Search of crystals that contain lithium by formation energy

Task: among 14 crystals that contain lithium, find one with a formation energy of -1.8708 eV/atom, within 0.0700 eV/atom. Each candidate is calculated in turn with PBE+D3(BJ) in CP2K. The candidates and their known mean atomic mass are listed here.

```
candidate   structure  mean atomic mass (u)
Li2In3Ag3          Cm                 85.24
LiAlAg2       Heusler                 62.42
Li5AlAgSn         R3m                 36.03
Li3Bi           Fm-3m                 57.45
Li4SiSnAs4       Amm2                 47.42
NaLi7O4         P-43m                 11.30
SrLi4Se2F2     P4/mmm                 34.59
LiAlPbAs2        Pmmm                 78.19
LiBiO2           R-3m                 61.98
Na2LiF3          Immm                 18.32
LiSnNO         Pca2_1                 38.91
LiAlBr2Cl2         Cm                 44.10
Li2GePbTe4        I-4                100.51
Li2CdGeO4        C2/m                 32.86
```

For crystals that contain lithium, those with a higher mean atomic mass mostly have a higher formation energy. This guides the choice. We begin with Li2In3Ag3 and get -0.1936 eV/atom. Above the target. The next candidate, Li5AlAgSn, has a lower mean atomic mass of 36.03 u. It gives -0.2672 eV/atom. That is too high. So a crystal with a lower mean atomic mass is next: NaLi7O4, with 11.30 u. It gives -1.8192 eV/atom. The result meets -1.8708 eV/atom. This is the crystal we sought, found after three runs.